### Screening crystals of space group P-3m1 for a target effective hole mass

The task is to find, among 10 crystals of space group P-3m1, one whose effective hole mass is 1.07 mₑ to within 0.04 mₑ. Each candidate is calculated separately with PBEsol in VASP.

We begin from earlier calculations, which give the following band gap for the candidates.

\begin{tabular}{lr}
\hline
candidate & band gap (eV) \\
\hline
Hf2TiO6 & 1.9 \\
SrCa2P2 & 1.5 \\
Cs3Cd2PbF9 & 3.1 \\
SrMg2Sb2 & 0.9 \\
Sc2Ge2Te5 & 0.6 \\
LiIrS2 & 1.1 \\
ScAgSe2 & 0.4 \\
SrCa2Se3 & 1.9 \\
Ba5Ta2Nb2O15 & 3.1 \\
Mg4ZnHgO6 & 1.2 \\
\hline
\end{tabular}

In crystals of space group P-3m1, as earlier results show, the effective hole mass is mostly larger where the band gap is larger. This points to which candidate to take.

Our first choice is SrCa2Se3, and its effective hole mass is 0.38 mₑ. To bring the value up, we pick a crystal whose band gap is larger: Cs3Cd2PbF9, at 3.1 eV. The result is 1.07 mₑ. Its value matches the target of 1.07 mₑ within the tolerance, and the search stops after two runs.